Solving for the strain along [100] under uniaxial stress at which ZrHfO4 (Cmmm) reaches a target band gap

The target is a band gap of 3.642 eV for ZrHfO4 (Cmmm), within 0.008 eV. The setting to vary is the strain along [100] under uniaxial stress. Each run uses PBE in GPAW 26.7.0. The structures used here come from a relaxation with PBEsol. The search is limited to the settings 0, +1, +2 and +3 %.

First run: at 0 %, the value is 3.697 eV. An extreme setting was tried first. The value there is too high. Only one direction is left open. Setting +2 % is run next. It yields 3.585 eV. A linear estimate puts the target at about +1.0 %. The closest setting we can use is +1 %. This yields 3.641 eV. The target of 3.642 eV is met within the tolerance. The search stops here.